## Screening films with (11-20) faces for a given ionisation energy

An ionisation energy of 5.12 eV, within 0.07 eV, is the target. The 13 candidates are films with (11-20) faces, and each is calculated individually with PBEsol in the unnamed code.

For each candidate, the band gap is available from earlier calculations. The table that follows gives these values.

```
candidate           crystal structure    film  band gap (eV)
Al2Ga2InSb5(11-20)                R3m   8.8 Å           0.63
AlGa2SbAs2(11-20)                P3m1   8.2 Å           0.79
MgCd3Te4(11-20)                   R3m  11.5 Å           1.53
GeSnSeS(11-20)                    R3m   4.0 Å           1.09
Zn2SeS(11-20)                    P3m1   3.9 Å           2.96
Zn5Te4Se(11-20)                   R3m   4.2 Å           2.41
Mg2BrCl3(11-20)                 P-6m2  10.8 Å           2.99
ZnTe(11-20)                    P6_422   7.1 Å           0.59
ScInSe2(11-20)                    R3m   5.7 Å           0.82
CaFeSO(11-20)                  P6_3mc   7.5 Å           0.17
ZnSnSbAs(11-20)                   R3m   4.3 Å           0.62
Al4PN3(11-20)                    P3m1   4.9 Å           1.39
NaTaO3(11-20)                     R3c   8.2 Å           2.88
```

Among films with (11-20) faces, a larger band gap mostly goes with a higher ionisation energy, as earlier results show. The search uses this to choose the next candidate.

The first candidate is AlGa2SbAs2(11-20). Its ionisation energy comes out as 4.91 eV.

Since the result is too low, GeSnSeS(11-20) is chosen next for its larger band gap of 1.09 eV. It yields 4.86 eV.

The rule of thumb fails for GeSnSeS(11-20), whose result moved away from the target. The band gap does not determine everything. A result that is too low calls for a larger band gap. The candidate Al4PN3(11-20) has 1.39 eV. It yields 5.11 eV.

This value is within the tolerance. The search thus ends after three runs with this crystal.